## Tuning the bulk modulus of CdTe (zinc blende) by share of Te replaced by S

For CdTe (zinc blende), the bulk modulus depends on the share of Te replaced by S. Using PET-OMAD-S in UPET 0.3.1, we search for the share of Te replaced by S that gives 60.6 GPa, within 1.0 GPa. Consider only 0, 25, 50, 75 and 100 %, since runs at any other setting are not possible here.

Start with 25 %. The result is 43.2 GPa. This is too low. One run does not show which direction raises the value, so a second run is made at 0 %. It gives 40.8 GPa.

The value moved away from the target, so we turn to 50 % on the other side. The result is 48.2 GPa. We proceed further, to 100 %, because the previous step fell short. It gives 60.0 GPa. Since this agrees with the target 60.6 GPa within the tolerance, the search stops here.

For reference, every run is collected in the following table, in order of execution.

<table>
<tr><th>share replaced (%)</th><th>bulk modulus (GPa)</th></tr>
<tr><td>25</td><td>43.2</td></tr>
<tr><td>0</td><td>40.8</td></tr>
<tr><td>50</td><td>48.2</td></tr>
<tr><td>100</td><td>60.0</td></tr>
</table>